Using the unnamed code with PBE, we determined which biaxial strain in the (100) plane brings the volume per atom of HfTi2VS8 (Pmmm) to 20.39 Å³, allowing a deviation of 0.04 Å³. Runs are available at -2, -1, 0, +1 and +2 % and at no other settings.

Starting at 0 %, we obtain 20.29 Å³. The value obtained so far is too low. Since stretching a crystal usually gives it more volume, the next run was made at +1 %, which gives 20.47 Å³. Although the target of 20.39 Å³ is bracketed by the results for the adjacent settings 0 % and +1 %, both lie outside the tolerance. Of the two, +1 % gives the closer value, 20.47 Å³. Linear interpolation suggests that the target would be reached at roughly +0.6 %.